The task is to find the share of Cu replaced by Ag for which the mean nearest-neighbour distance of Cu2O (Pn-3m) equals 1.86 Å, allowing 0.01 Å. Runs are done with MACE-MPA-0 in MACE. Possible settings for the runs: 0, 25, 50, 75 and 100 % only.

Began at 75 % and got 1.97 Å. Result above target, direction not yet known. A further run at 50 % gives 1.94 Å. The change was in the right direction but too small. Continued to 25 %, which gives 1.91 Å. Still short of the target after the last step, so further in the same direction, to 0 %. Result: 1.86 Å. Inside the tolerance, so search finished. Total: four runs.